**Searching crystals that contain aluminium for a chosen formation energy**

A formation energy of -0.2913 eV/atom, within 0.0300 eV/atom, is wanted from one of 11 crystals that contain aluminium. Calculations with PBE+D3 in CP2K test the candidates one after another. We already know the volumes per atom from earlier calculations. They are:

\begin{tabular}{lr}
\hline
candidate & volume per atom (Å³) \\
\hline
AlGaIn2O6 (P-6m2) & 11.593 \\
AlGaSbAs (Pmm2) & 26.466 \\
Al3BSb2As2 (Pmm2) & 23.709 \\
AlCuTe2 (Amm2) & 24.976 \\
Al4Sb3P (Cm) & 27.115 \\
AlInBiP (P3m1) & 28.831 \\
Al2In3SbAs4 (R3m) & 27.933 \\
Al2In4As3P3 (Pmm2) & 25.486 \\
Al4Sb3P (R3m) & 27.409 \\
AlP (zinc blende) & 20.566 \\
AlBP2 (P3m1) & 15.909 \\
\hline
\end{tabular}

For crystals that contain aluminium, earlier results show that a larger volume per atom mostly goes with a higher formation energy. This guides the choice.

Starting with AlInBiP, we obtain -0.0243 eV/atom.

That is too high. So we take a crystal with a smaller volume per atom: AlGaSbAs, at 26.466 Å³. It gives -0.2702 eV/atom.

This crystal fits. No further candidate is needed.